At which biaxial strain in the (001) plane does Al4SbAs3 (P-43m) attain a band gap of 0.576 eV, within 0.008 eV? PBE calculations in CP2K address this. We considered exclusively the values 0, +0.75, +1.5 and +2.25 %.

Starting from 0 %, the result is 0.733 eV.

Here the first setting, taken from one end of the range, gave too high a result. Consequently, the search moves to +1.5 %, which gives 0.626 eV.

Following a straight line through the latest pair of runs points to roughly +2.20 %. The calculation at +2.25 % returns 0.571 eV.

Agreement with the target of 0.576 eV is within the tolerance, which concludes the search after three runs.